Tuning the strain normal to the plane of C (diamond) by biaxial strain in the (111) plane

Calculations with r2SCAN-L in VASP are used to find the biaxial strain in the (111) plane that gives C (diamond) a strain normal to the plane of 0.190 %, with a tolerance of 0.030 %. Runs are available at -2.4, -1.2, +1.2 and +2.4 % and at no intermediate or further settings.

The run at +1.2 % is the first and gives -0.127 %.
The result so far is too low. Since a crystal that is stretched in a plane usually gets thinner across it, the next run used -2.4 %, which gave 0.277 %.
A straight line through the last two runs reaches the target at about -1.6 %. The nearest available setting is -1.2 %, which gives 0.137 %.
No available setting meets the target. The neighbouring settings -2.4 % and -1.2 % give results on either side of 0.190 %, both outside the tolerance. -1.2 % comes closest with 0.137 %, and linear interpolation places the target at about -1.7 %.